Search among crystals of space group F-43m for a given degree of spin polarisation near the Fermi level

Search among 10 crystals of space group F-43m for a degree of spin polarisation near the Fermi level of 100.0 %, within 2.0 %. Each candidate is calculated separately with PBE, using VASP 6.6.1. The table gives the mean nearest-neighbour distance of the candidates, taken from earlier calculations.

```
candidate,mean nearest-neighbour distance (Å)
LuYCo4,2.65
CuSO4,1.55
CoNi2Sn,2.57
MnCoNiSn,2.62
FeCoNi2,2.44
MnNiPdGe,2.61
LaTiRuSnO6,2.13
SrZrTiFeO6,2.14
CaZrRuPbO6,2.16
CrCoIrPb,2.73
```

Within crystals of space group F-43m, earlier results show that candidates with a larger mean nearest-neighbour distance mostly have a lower degree of spin polarisation near the Fermi level. The next candidate is chosen accordingly.

First candidate: MnNiPdGe, with 17.2 %. Since the value is below the target, we move to a smaller mean nearest-neighbour distance and take CuSO4, whose mean nearest-neighbour distance is 1.55 Å. The result is 98.4 %. The result is within the tolerance, so this is the crystal that was looked for.